Here we search for one setting. What biaxial strain in the (0001) plane brings the minimum direct gap of WMoSe4 (P-6m2) to 1.14 eV? We accept any result within 0.02 eV. The runs use tblite with GFN1-xTB. We can only run the calculation at a fixed set of settings. These are 0, +1.5, +3 and +4.5 %.

The first run is at 0 %. It gives 1.28 eV. We started at the extreme setting. The value was too high. So we can only move in one direction, and +3 % comes next. It gives 1.03 eV. A linear estimate gives about +1.7 %. We pick +1.5 %, the closest available setting. The run gives 1.14 eV. The result lies within the tolerance. The search is over after three runs.

Here is the full list of runs. The order is the order of calculation.

| strain (%) | minimum direct gap (eV) |
|---|---|
| 0 | 1.28 |
| 3 | 1.03 |
| 1.5 | 1.14 |